A wanted product of resistivity and mean free path among crystals that contain hafnium

Among 12 crystals that contain hafnium, which one comes to a product of resistivity and mean free path of 9.425 ×10⁻¹⁶ Ω m², within 0.300 ×10⁻¹⁶ Ω m²? To find out, PBEsol calculations are run in the unnamed plane-wave code, one crystal at a time.

Here are the volumes per atom of all candidates, taken from earlier calculations.

\begin{tabular}{lrr}
\hline
candidate & structure & volume per atom (Å³) \\
\hline
HfNi2Si2 & I4/mmm & 13.2 \\
HfOs & CsCl type & 16.8 \\
Zr2HfCN2 & I4/mmm & 12.0 \\
HfTiSnN3 & I4mm & 11.6 \\
HfNbN & P4/nmm & 13.8 \\
HfTaVC3 & Imm2 & 10.7 \\
HfNbSi2 & R-3m & 17.5 \\
HfTiSi4 & F222 & 14.8 \\
ZrHfN2 & P4/mmm & 11.6 \\
Hf2TiNbN2 & Amm2 & 13.9 \\
HfNb2CN2 & I4/mmm & 11.0 \\
Hf3C2N & I4/mmm & 12.0 \\
\hline
\end{tabular}

To choose among the candidates, we use what earlier results show for crystals that contain hafnium: a larger volume per atom mostly comes with a larger product of resistivity and mean free path.

1. For ZrHfN2, the first candidate, the result is 6.518 ×10⁻¹⁶ Ω m².
2. Since the value lies below the target, we take HfNi2Si2, whose volume per atom is larger at 13.2 Å³. Its result is 9.669 ×10⁻¹⁶ Ω m².

After two runs, HfNi2Si2 meets the target of 9.425 ×10⁻¹⁶ Ω m² with 9.669 ×10⁻¹⁶ Ω m².